**A target surface energy among films that contain indium**

The search covers 15 films that contain indium. Target: a surface energy of 0.592 J/m², within 0.020 J/m². Each candidate is calculated in turn, with PET-OMAD-S in UPET 0.3.1. Earlier calculations give the mean nearest-neighbour distance of each candidate:

| candidate | crystal structure | film | mean nearest-neighbour distance (Å) |
|---|---|---|---|
| Al3GaInAs5(100) | Imm2 | 8.1 Å | 2.4621 |
| AlIn2P3(010) | Imm2 | 6.1 Å | 2.4387 |
| Ta4InTe4Se4(001) | F-43m | 5.5 Å | 2.6097 |
| InSn(010) | C2/m | 6.7 Å | 3.1154 |
| AlGaInP3(11-20) | P3m1 | 8.0 Å | 2.3653 |
| In2Cu(010) | C2/m | 6.9 Å | 2.5507 |
| Ga3In2As5(11-20) | R3m | 8.2 Å | 2.4802 |
| Mg5In(10-10) | P-62m | 19.2 Å | 3.1218 |
| In3SbAsP(010) | Cm | 4.4 Å | 2.5750 |
| Ga3In2As4P(11-20) | R3m | 6.1 Å | 2.4500 |
| Ga2In3As2P3(100) | Imm2 | 4.1 Å | 2.4278 |
| AlIn2Sb3(100) | I-4m2 | 6.9 Å | 2.7444 |
| Ga4InAs2P3(010) | Cm | 7.9 Å | 2.3768 |
| InP(110) | zinc blende | 6.3 Å | 2.5254 |
| AlGaInAs3(010) | Imm2 | 8.2 Å | 2.4796 |

Earlier results cover films that contain indium. In these, the surface energy is mostly lower where the mean nearest-neighbour distance is larger. The search uses this as a guide.

The opening candidate, Ta4InTe4Se4(001), yields 0.380 J/m². This undershoots. The search turns to Ga4InAs2P3(010), whose mean nearest-neighbour distance is smaller at 2.3768 Å. The result is 0.708 J/m². A straight line through the last two results puts the target at a mean nearest-neighbour distance of about 2.4592 Å. Of the remaining candidates, Al3GaInAs5(100) comes nearest, at 2.4621 Å. It gives 0.682 J/m². The value lies above the target. A candidate with a larger mean nearest-neighbour distance is needed. In3SbAsP(010), at 2.5750 Å, gives 0.449 J/m². Fitting a straight line to the last two points gives a mean nearest-neighbour distance of about 2.5057 Å. InP(110), at 2.5254 Å, is the nearest match left. It yields 0.730 J/m². Linear estimate for the mean nearest-neighbour distance: about 2.5498 Å. Nearest remaining candidate: In2Cu(010), at 2.5507 Å. Result: 0.580 J/m². This crystal meets the target of 0.592 J/m². The search stops.